The target is a mean nearest-neighbour distance of 2.4591 Å for AlAs (zinc blende), with a tolerance of 0.0004 Å. The strain along [111] under uniaxial stress is varied between runs, each calculated with PBEsol in Quantum ESPRESSO. At settings other than -1, -0.5, 0, +0.5 and +1 %, no runs could be done.

A first run is made at 0 %. It gives 2.4569 Å. The current result is too low, and stretching a crystal usually moves its atoms apart. This fixes the side on which the next setting is chosen. At +1 % the calculation gives 2.4591 Å. With this value the tolerance is met, and the search is complete.